# Adjusting share of I replaced by F to obtain a given mean nearest-neighbour distance for RbI (rock salt)

The question is at which share of I replaced by F the mean nearest-neighbour distance of RbI (rock salt) reaches 3.425 Å, within 0.040 Å. I answer it with PBEsol calculations in Quantum ESPRESSO. The set of settings I can compute is fixed to 0, 25, 50, 75 and 100 %, and no other setting can be checked.

I begin with a run at 25 % and obtain 3.545 Å. This is too high. With only one run, I cannot tell which way to go, so I try 75 % next. It gives 3.192 Å.

The linear estimate from the last two runs is about 42 %. The closest setting is 50 %. It gives 3.403 Å. This is within the tolerance, so I stop here.